## Finding the biaxial strain in the (001) plane that sets the volume per atom of BiTeS (C2/m)

Task: find the biaxial strain in the (001) plane at which BiTeS (C2/m) has a volume per atom of 30.3 Å³, within 0.1 Å³. The runs use PET-OMAD-S in UPET. The available settings are -2, -1, 0, +1 and +2 %, and no others.

Start at 0 %. The result is 29.7 Å³. At this point the value is too low. The next setting follows from a known fact: stretching a crystal usually gives it more volume. So we take +1 %. This gives 30.2 Å³. This is within the tolerance. The search ends.